Calculations with PBE in VASP were made one candidate at a time to find which of 12 crystals of space group P1 had a volume per atom of 20.2 Å³, with a tolerance of 0.9 Å³.

For every candidate, the mean atomic mass had been known beforehand. The values are given below.

\begin{tabular}{lr}
\hline
candidate & mean atomic mass (u) \\
\hline
TaW2N4 & 86.4 \\
CuH3 & 16.6 \\
GeSnTe3 & 114.8 \\
Li3Ga5 & 46.2 \\
Si13C3 & 25.1 \\
LiBe & 8.0 \\
Cu2H3 & 26.0 \\
Be2SbP3 & 38.8 \\
Ti2GaS3 & 43.6 \\
Zn2BeTe3 & 87.1 \\
GeCl3 & 44.7 \\
SnBiO2 & 89.9 \\
\hline
\end{tabular}

In choosing among the candidates, use was made of earlier results for crystals of space group P1: those with a higher mean atomic mass had mostly shown a larger volume per atom.

A first calculation, for TaW2N4, gave a volume per atom of 10.9 Å³. Since the result was too low, the search moved to GeSnTe3, a crystal with a higher mean atomic mass of 114.8 u. Its value was 30.6 Å³. A straight line through the two most recent results met the target at a mean atomic mass of about 99.8 u. Since SnBiO2 came nearest with 89.9 u, it was taken next and gave 19.8 Å³. This result met the target of 20.2 Å³ within the tolerance, so the crystal sought had been identified after three runs.